The question considered here is which biaxial strain in the (100) plane gives La2Pd3Pt3 (P-4m2) a strain normal to the plane of 2.586 %, to within 0.200 %. It is answered with LDA calculations carried out in VASP 6.6.1. The set of settings at which calculations were possible is limited to -2, -1, +1 and +2 %.

A first run is made at +1 %, giving −1.232 %. Given that the present result is too low, and given that a crystal that is stretched in a plane usually gets thinner across it, the appropriate next setting is −2 %. It gives 2.458 %. This lies within the tolerance around the target of 2.586 %, and the search ends after two runs.